The aim is to identify, among 10 crystals of space group Imm2, a crystal with a band gap of 0.316 eV within 0.050 eV, calculating the band gap of one candidate after another with LDA in Elk 10.4.9. Atomic positions and cells were taken from a prior relaxation with PBEsol. The following table lists the candidates with the mean atomic mass of each, taken as known.

```
candidate  mean atomic mass (u)
YScInN3                   48.45
AlIn2P3                   58.26
Al3As2P                   43.63
YTaW2Mo2                 138.24
In2BAsP2                  62.89
TaNbBi2                  172.95
AlGa2As2P                 57.87
TaNbP2                    83.95
TaNbSb2                  129.34
GaIn2AsP2                 72.71
```

Earlier results for crystals of space group Imm2 show that those with a higher mean atomic mass mostly have a smaller band gap, and this guides the choice of candidates.

1. The search opens with YScInN3, for which the result is 1.088 eV.
2. That is too high, so a crystal with a higher mean atomic mass is chosen next: TaNbSb2, whose mean atomic mass is 129.34 u. It gives 0.000 eV.
3. Since the result lies below the target, the next candidate should have a lower mean atomic mass. The crystal GaIn2AsP2, with 72.71 u, gives 0.351 eV.

With this the result falls inside the tolerance, which identifies the crystal that was looked for.